I ask which of 11 crystals that contain vanadium has a bulk modulus of 240.60 GPa, within 4.00 GPa, and calculate the bulk modulus for one candidate at a time with PET-OMAD-S in UPET 0.3.1. From earlier calculations, the candidates have the formation energies shown here.

| candidate | structure | formation energy (eV/atom) |
|---|---|---|
| TiV4Mo | F-43m | −0.0072 |
| TiTaVC3 | I4mm | −0.7251 |
| YVAl6 | Cmcm | −0.1998 |
| V2MoB6 | R-3m | −0.6330 |
| VWSi2Ge2 | P4/mmm | −0.2689 |
| VMo | Cmmm | −0.1106 |
| Nb2VC3 | P-3m1 | −0.5623 |
| VW2CN2 | Amm2 | −0.5315 |
| Ti3V2N5 | R-3m | −1.6485 |
| Ti2VC3 | I4/mmm | −0.8073 |
| Zr2VCN2 | I4mm | −1.2948 |

The choice is guided by a trend seen earlier for crystals that contain vanadium. Where the formation energy is higher, the bulk modulus is mostly lower.

The first candidate is VMo, and its bulk modulus comes out as 216.68 GPa. Too low. I therefore pick YVAl6, whose formation energy is lower at −0.1998 eV/atom, and obtain 89.88 GPa. With YVAl6 the value moved the wrong way, which shows that formation energy is not the only factor. I carry on. Since the result lies below the target, I choose a candidate with a lower formation energy. It is Zr2VCN2 (−1.2948 eV/atom), and the result is 238.30 GPa. That meets the target: Zr2VCN2 gives 238.30 GPa, after three runs in all.